**Choosing the biaxial strain in the (0001) plane at which NiPtTe2 (R3m) attains a required mean nearest-neighbour distance**

At which biaxial strain in the (0001) plane does the mean nearest-neighbour distance of NiPtTe2 (R3m) reach 2.556 Å, to within 0.002 Å? Calculations with PBEsol in CP2K are used to find out. Calculations can be run only at the following settings: -1.6, -0.8, 0, +0.8 and +1.6 %.

A first calculation at 0 % yields 2.559 Å.

The current value is too high. It is known that stretching a crystal usually moves its atoms apart, so the appropriate next step is -0.8 %, for which the value is 2.551 Å.

Since -0.8 % and 0 % are adjacent settings whose results lie on opposite sides of 2.556 Å, and neither is close enough, no setting satisfies the tolerance. The best available is 0 %, which gives 2.559 Å. Linear interpolation suggests the target would lie at about -0.30 %.